The search looked for a density of 3.48 g/cm³, within 0.30 g/cm³, among 9 crystals of three elements. Each candidate was calculated in turn in VASP at the PBEsol level.

For all candidates, the mean atomic mass was known beforehand:

| candidate | structure | mean atomic mass (u) |
|---|---|---|
| NaFeO2 | C2/m | 28 |
| Fe3CoNi3 | Cm | 58 |
| CsLiBr2 | P4/mmm | 75 |
| B4AsP3 | R3m | 26 |
| Zr2SN2 | Immm | 49 |
| Sc3InO | Pm-3m | 53 |
| CaFeO3 | cubic perovskite | 29 |
| InNi4Bi | F-43m | 93 |
| Ni3RhRu | Cm | 76 |

The choice of candidates followed earlier results for crystals of three elements, in which a higher mean atomic mass mostly came with a higher density.

1. The first candidate was InNi4Bi, whose density came out as 10.84 g/cm³.
2. Since the value exceeded the target, the next candidate was CaFeO3, with a lower mean atomic mass of 29 u. Its result was 4.61 g/cm³.
3. Too high. The search moved to a lower mean atomic mass and chose B4AsP3, at 26 u, which gave 3.63 g/cm³.

The search ended here, since this was the crystal that had been sought.